Out of 11 crystals that contain strontium, we want the one with a bulk modulus of 54.31 GPa, give or take 2.00 GPa. Each candidate gets its own PET-OMAD-S run in UPET 0.3.1. Each candidate has a known mean nearest-neighbour distance from earlier calculations. They are listed below.

\begin{tabular}{lrr}
\hline
candidate & structure & mean nearest-neighbour distance (Å) \\
\hline
Sr2LiCBr & P4/mmm & 2.58 \\
BaSrCd10 & P6/mmm & 3.02 \\
SrHg2As2 & P-3m1 & 2.79 \\
BaSrPb6 & Fm-3m & 3.53 \\
SrZn2As2 & P-3m1 & 2.64 \\
Sr3Zn6Sb3As2P & P31m & 2.66 \\
BaSr3Br2N2 & Pm & 2.77 \\
SrSb2O6 & P-31m & 2.07 \\
SrCu2O2 & I4\_1/amd & 1.95 \\
Sr6BiAsN2 & Fm-3m & 2.77 \\
SrZn2Ag2 & I4/mmm & 2.72 \\
\hline
\end{tabular}

Earlier results for crystals that contain strontium show a pattern. Those with a larger mean nearest-neighbour distance mostly have a lower bulk modulus. We use that to pick the next candidate.

First candidate: SrSb2O6. Result: 92.69 GPa. Too high. So next we want a larger mean nearest-neighbour distance. That's BaSrCd10, at 3.02 Å. It gives 46.86 GPa. Linear estimate: a mean nearest-neighbour distance of about 2.87 Å. Closest remaining: SrHg2As2, at 2.79 Å. Value: 49.33 GPa. Too low. So next we want a smaller mean nearest-neighbour distance. That's Sr3Zn6Sb3As2P, at 2.66 Å. It gives 53.01 GPa. That is within the tolerance of the target. So we have found it, after four runs.